The question is which biaxial strain in the (001) plane brings the in-plane stress of TaCu3S4 (P-43m) to -1.2 GPa, with a tolerance of 0.1 GPa. It is answered with SevenNet-0 calculations in SevenNet. Only the following settings can be computed: -1.6, -0.8, +0.8 and +1.6 %.

The search begins at -0.8 %, which gives -0.6 GPa. So far the result is too high. It is known that more stretching needs more tensile stress. This points to -1.6 % as the next setting, and it gives -1.2 GPa. The run at -1.6 % gives -1.2 GPa, which meets the target of -1.2 GPa after two runs.